## Setting the pressure to reach a chosen lattice parameter c in Cs2IF (R-3m)

The aim is to find the pressure that gives Cs2IF (R-3m) a lattice parameter c of 23.584 Å, to within 0.070 Å. We run calculations with MACE-MPA-0 in MACE to find it. Only the following settings are possible for the runs: 0, 1.5, 3, 4.5 and 6 GPa.

We start at 1.5 GPa. The result is 23.903 Å. The value so far is too high. We know that pressure usually shortens the lattice parameters. So the next run used 3 GPa. It gave 23.626 Å. This result is within the tolerance. The search took two runs in total.